Determination of the biaxial strain in the (0001) plane that yields a target maximum zone-centre phonon frequency without LO shift in AlCuTe2 (P3m1)

The question addressed here is at which biaxial strain in the (0001) plane the maximum zone-centre phonon frequency without LO shift of AlCuTe2 (P3m1) reaches 362.02 cm⁻¹, within 1.00 cm⁻¹. It is answered by LDA calculations in CP2K. Runs can be performed at -1, -0.5, 0, +0.5 and +1 % and at no other settings.

The search begins at +1 %, where the value is 343.73 cm⁻¹. The search began at an extreme of the available settings. The value obtained there was too low, which leaves only settings on one side. Of these, 0 % is taken next and gives 352.51 cm⁻¹.

Linear estimation from the last two results places the target near -1.08 %. The closest setting available is -1 %, where the value is 371.15 cm⁻¹. The straight line through the two most recent results meets the target at roughly -0.51 %. At -0.5 %, the nearest setting that can be used, the calculation gives 362.36 cm⁻¹. The target, 362.02 cm⁻¹, is thus reached within the tolerance after four runs.